Search over pressure for the lattice parameter a of LuNbO4 (P-4m2)

Goal: find the pressure at which the lattice parameter a of LuNbO4 (P-4m2) reaches 3.53 Å, within 0.01 Å. Calculated with PBE in CP2K. Settings are limited to 0, 5, 10 and 20 GPa. Other values cannot be run.

First run at 0 GPa: 3.58 Å. Value too high at this point. Pressure usually shortens the lattice parameters, so we try 10 GPa next. The run gives 3.53 Å. This is within the tolerance of the target. The search ends.